Determination of the thickness of a film with (10-10) faces at which InAs (wurtzite) attains a target band gap

Target: a band gap of 1.4 eV (tolerance 0.1 eV) for InAs (wurtzite), adjusted through the thickness of a film with (10-10) faces. Method: PBEsol, GPAW. Calculations are available only at 3.7, 7.4, 11.2 and 14.9 Å.

Starting at 14.9 Å, the calculation gives 0.4 eV.

An end setting was used first and its value is too low. Only one side is left to search, and 11.2 Å comes next, with 0.6 eV.

The value approached the target but did not reach it. The next run, at 7.4 Å, yields 0.8 eV.

The last step went in the right direction but not far enough, so the next run was made further on, at 3.7 Å. It gives 1.4 eV.

The run at 3.7 Å gives 1.4 eV, which meets the target of 1.4 eV. The search required four runs.